The task is to find, among 12 crystals that contain zirconium, one with a formation energy within 0.100 eV/atom of -0.567 eV/atom. Each candidate requires a separate PBEsol calculation in GPAW 26.7.0. The table lists the volume per atom of each candidate as obtained in earlier calculations.

```
candidate	volume per atom (Å³)
ZrHfSn2O6 (R3m)	14.31
ZrVTe3S5 (P1)	21.97
Ca2ZrHfO6 (P4/mmm)	13.65
SrZrTiPbO6 (F-43m)	12.96
ZrSi3O8 (C2/m)	9.02
ZrHf2TiN4 (P2/m)	11.06
ZrSi3Ge2N8 (Pm)	12.22
NaLaZr2O6 (Amm2)	13.80
ZrTiPb2O6 (R3m)	13.30
ZrHfTi2Ge4 (P2/m)	17.03
MgZrAlRu (F-43m)	16.77
ZrPtSi (Pnma)	16.08
```

The choice is guided by earlier results for crystals that contain zirconium, in which a larger volume per atom was mostly accompanied by a higher formation energy.

Starting with ZrPtSi, the calculated formation energy is -1.228 eV/atom. The result falls short of the target. The next candidate has a larger volume per atom: ZrHfTi2Ge4 (17.03 Å³), giving -0.561 eV/atom. This crystal is the one sought, and the search ends after two runs.